At which strain along [1-100] under uniaxial stress does the density of MoAsI (R3m) reach 7.80 g/cm³, within 0.01 g/cm³? Calculations with PBE+D3(BJ) in VASP answer this. Calculations can be done for -1, 0, +1 and +2 % and for no other setting.

We start at 0 %. The result is 7.76 g/cm³.

So far the result is too low. Since stretching a crystal usually lowers its density, the next run uses -1 %. The result is 7.80 g/cm³.

This result meets the target. The search stops after two runs.